We seek, among 11 crystals of space group P3m1, one with an effective hole mass of 0.13 mₑ (tolerance 0.02 mₑ). Candidates are calculated one by one with PBEsol in VASP 6.6.1.

The candidates and their band gaps, as found in earlier calculations, are given in the table.

```
candidate    band gap (eV)
LaYSe3                 1.5
Ca2Mg4Bi3P             0.5
Zn3BeO4                1.2
LuZnAgP2               0.4
SrZn2AsP               0.5
CaZn3S4                1.9
Ca2Mg4Bi3As            0.5
LaYTe3                 0.7
Al8As7P                1.6
LaYS3                  2.0
KLuCdH6                0.6
```

Earlier results suggest that, for crystals of space group P3m1, a larger band gap usually comes with a larger effective hole mass, so we choose accordingly. First, LaYS3: 0.41 mₑ. Since the value exceeds the target, we choose a smaller band gap: Zn3BeO4 (1.2 eV), which gives 0.70 mₑ. Contrary to the rule of thumb, Zn3BeO4 took the result further from the target. The band gap alone does not decide the matter, and we go on. Since the value exceeds the target, we choose a smaller band gap: Ca2Mg4Bi3P (0.5 eV), which gives 0.14 mₑ. That matches the target within the tolerance, and the search is complete after three runs.